### Pressure and the density of HfTi2MoN4 (P3m1)

The question addressed here is at which pressure the density of HfTi2MoN4 (P3m1) comes to 8.920 g/cm³, allowing a deviation of 0.009 g/cm³. Calculations with PBEsol, run in VASP, are used to answer it. Runs can be carried out at 0, 1.5, 3, 4.5 and 6 GPa and at no other settings.

The initial run is made at 0 GPa and gives 8.903 g/cm³. The result up to here was too low. Given that pressure raises the density, the appropriate next setting was 1.5 GPa, and it gave 8.947 g/cm³. No setting met the tolerance. 0 GPa and 1.5 GPa are neighbouring settings whose results lie on either side of the target of 8.920 g/cm³, but neither comes close enough. The closer of the two is 0 GPa, with 8.903 g/cm³, and a straight line between the two results reaches the target at about 0.6 GPa.